### Determination of the strain along [001] under uniaxial stress that sets the density of La4BiSb3 (Pm-3m)

Question: at which strain along [001] under uniaxial stress does the density of La4BiSb3 (Pm-3m) reach 6.694 g/cm³, within 0.009 g/cm³? Calculations with PBE in the unnamed code are used to answer it. Only the settings -2.25, -1.5, -0.75 and 0 % are accessible to the calculations.

At 0 %, the first calculation yields 6.595 g/cm³. With the result too low, the search turns to the side indicated by physics: stretching a crystal usually lowers its density. Accordingly, −0.75 % is run next and returns 6.635 g/cm³.

The value approached the target but did not reach it. The next setting, −1.5 %, lies further on and gives 6.677 g/cm³. The last step moved the value in the right direction but not far enough. The next run goes further, to −2.25 %, and gives 6.720 g/cm³. Between −2.25 % and −1.5 % there is no further setting, and the target of 6.694 g/cm³ lies between their two results. Neither result is within the tolerance. The best available result is 6.677 g/cm³ for −1.5 %. A straight line through both results crosses 6.694 g/cm³ at about −1.80 %.